Calculations with r2SCAN in VASP, one candidate at a time, are to find which of 12 crystals that contain cadmium has an effective electron mass of 0.232 mₑ within 0.010 mₑ. The geometries come from an earlier relaxation with PBEsol.

The minimum direct gap of each candidate, known from earlier calculations, is listed below.

```
candidate	structure	minimum direct gap (eV)
ZnCdSn2O4	Pmm2	1.510
Mg2ZnCdS4	Cm	2.744
Al2CdS4	spinel	3.022
Zn2Cd4Se3S3	P3m1	1.241
Zn2Ga2CdO6	R3m	0.704
BaCdSbF	P4/nmm	0.551
Mg3CdF8	Cmmm	6.139
CaMg2CdS4	Cm	3.192
BaCdPF	P4/nmm	1.439
Cd2Si2Sb3P	C2	0.813
Mg4ZnCdO6	P-3m1	2.795
Cd2HgSe2S	Imm2	0.584
```

Earlier results for crystals that contain cadmium show that those with a larger minimum direct gap mostly have a larger effective electron mass. The choice of candidate follows this rule.

The calculation for Zn2Cd4Se3S3, taken first, yields 0.139 mₑ.

This result is too low, so a crystal with a larger minimum direct gap is taken next: Mg2ZnCdS4, with a minimum direct gap of 2.744 eV. It gives 0.225 mₑ.

This crystal matches the target, and the search ends here.